## Adjusting the share of La replaced by Y until La2Zr2O7 (Fd-3m) has the required mean nearest-neighbour distance

The question is which share of La replaced by Y gives La2Zr2O7 (Fd-3m) a mean nearest-neighbour distance of 2.134 Å, to within 0.002 Å. I answered it with r2SCAN calculations in VASP 6.6.1. Runs are only available at 0, 25, 50, 75 and 100 %.

First run at 50 %, result 2.145 Å. Too high, but one run can't show which way to move. A second run at 0 %: 2.170 Å. A straight line through the last two runs reaches the target at about 72 %. The nearest available setting is 75 %, which gives 2.140 Å. A linear estimate from the last two runs points to about 90 %, so I ran the nearest setting, 100 %: 2.135 Å. That meets the target of 2.134 Å within the tolerance, so no further runs are needed.